This section looks among 13 crystals that contain tin for one whose band gap lies within 0.10 eV of 1.46 eV. Each candidate was calculated in turn with PBEsol in GPAW 26.7.0. Before these calculations, I relaxed the crystal structures with PBE.

The search draws on the known mean atomic mass of each candidate, given in this table.

```
candidate    structure  mean atomic mass (u)
Y2AlGe2Sn         C2/m                    78
SnSiO4            R-3m                    35
AuSn2SbSe5        P3m1                   106
SiGe2Sn           P3m1                    73
AuSn2SbS5         P3m1                    80
SnPbB2O6           R-3                    44
Ca2TiSnO6         Amm2                    34
SnSiO4            P6_3                    35
Zn4GeSn3O12         Cm                    44
VGeSnC           P-4m2                    64
MgSn4Te2Se3         Cm                    99
SnPb4Te4Se        Imm2                   154
Cu3Ag3Sn2         Pmm2                    94
```

Earlier results for crystals that contain tin show that those with a higher mean atomic mass mostly have a smaller band gap, and I used this to guide the choice. I began with Cu3Ag3Sn2, which gave 0.00 eV. This is too low, so I turned to a crystal with a lower mean atomic mass: Zn4GeSn3O12, whose mean atomic mass is 44 u. It gave 1.48 eV. Its value matches the target of 1.46 eV within the tolerance, so this is the crystal I was looking for.